Tuning the mean nearest-neighbour distance of Ge5Se3S2 (C2/m) by pressure

We ask at which pressure the mean nearest-neighbour distance of Ge5Se3S2 (C2/m) reaches 2.7583 Å, within 0.0010 Å, and answer with PBE calculations in CP2K. Runs are available at 0, 0.5, 1 and 1.5 GPa and at no other setting.

We start at 0.5 GPa and obtain 2.7514 Å. It is known that pressure usually brings the atoms closer together. As the present result is too low, the search continues with 0 GPa and finds 2.7577 Å. The result lies within the tolerance, which ends the search after two runs.